PET-OMat-S calculations in UPET 0.3.1 are run one candidate at a time to find which of 10 crystals of three elements has a bulk modulus of 367.48 GPa, within 5.00 GPa. The table below lists the volume per atom of each candidate, taken from earlier calculations.

```json
[
  {"candidate": "TiPdSi2", "structure": "Pmn2_1", "volume per atom (Å³)": 14.5},
  {"candidate": "Ti2SiTe6", "structure": "C2/m", "volume per atom (Å³)": 28.8},
  {"candidate": "CoNiTe2", "structure": "R-3m", "volume per atom (Å³)": 18.5},
  {"candidate": "NbGe2B", "structure": "P3m1", "volume per atom (Å³)": 17.4},
  {"candidate": "CuPtTe2", "structure": "P4/mmm", "volume per atom (Å³)": 21.3},
  {"candidate": "TiAlRu6", "structure": "Pmm2", "volume per atom (Å³)": 14.1},
  {"candidate": "Mn3GaC", "structure": "Pm-3m", "volume per atom (Å³)": 11.0},
  {"candidate": "W2MoC3", "structure": "P-6m2", "volume per atom (Å³)": 10.5},
  {"candidate": "ZrCo3P2", "structure": "P6/mmm", "volume per atom (Å³)": 12.5},
  {"candidate": "Ta3NbCo8", "structure": "R3m", "volume per atom (Å³)": 12.6}
]
```

For crystals of three elements, earlier results indicate that the bulk modulus is mostly lower where the volume per atom is larger, which informs the choice of candidate.

Starting with TiPdSi2, the bulk modulus comes out as 147.02 GPa. Too low. Next comes W2MoC3, whose volume per atom is smaller at 10.5 Å³, and it gives 366.04 GPa. The search is complete, since this crystal's result is within the tolerance.